## Searching films with (110) faces that contain palladium for a target net spin moment per atom

Here we go through 12 films with (110) faces that contain palladium, calculating the net spin moment per atom of one at a time with PBEsol in Quantum ESPRESSO 7.5, until one reaches 1.48 μB within 0.06 μB. Earlier calculations give the density of states near the Fermi level for every candidate, as listed here.

| candidate | crystal structure | film | DOS within 0.2 eV of the Fermi level (states/eV per atom) |
|---|---|---|---|
| Ni3Pd(110) | Pmmm | 6.2 Å | 1.8 |
| MnCoNiPd(110) | Pmm2 | 8.5 Å | 0.9 |
| CoNiPd2(110) | Pmmm | 8.5 Å | 1.4 |
| CoNiPdPt(110) | P4mm | 7.5 Å | 1.3 |
| Co3Pd2(110) | I4/mmm | 5.5 Å | 1.2 |
| Fe3Pd(110) | Fm-3m | 6.2 Å | 1.0 |
| Ni4PdPt(110) | – | 8 Å, Pd at the surface | 1.7 |
| Co3Pd(110) | Pmmm | 4.1 Å | 1.1 |
| MnPd(110) | CsCl type | 17.4 Å | 0.5 |
| Fe2PdPt(110) | Pmmm | 6.5 Å | 0.9 |
| Co5Pd2(110) | – | 9 Å, Pd at the surface | 1.1 |
| Mn2PdPt(110) | Pmmm | 4.4 Å | 0.5 |

In earlier results for films with (110) faces that contain palladium, a higher density of states near the Fermi level usually came with a smaller net spin moment per atom. The search makes use of this.

Our first choice is MnPd(110), with a result of 2.22 μB. This is too high, so we go to a crystal with a higher density of states near the Fermi level: Fe3Pd(110), whose density of states near the Fermi level is 1.0 states/eV per atom. It gives 2.24 μB. The result for Fe3Pd(110) moved away from the target, against the rule of thumb. So the density of states near the Fermi level is not all that counts. We continue the search. Since the value is too high, we move to CoNiPd2(110), which has a higher density of states near the Fermi level (1.4 states/eV per atom). The result is 0.87 μB. A straight line through the last two points reaches the target at a density of states near the Fermi level near 1.2 states/eV per atom. The best match left is Co3Pd2(110), with a density of states near the Fermi level of 1.2 states/eV per atom, which gives 1.31 μB. That falls short. A crystal with a lower density of states near the Fermi level is next, namely Co3Pd(110) at 1.1 states/eV per atom, giving 1.49 μB. This crystal meets the target of 1.48 μB, so the search stops after five runs.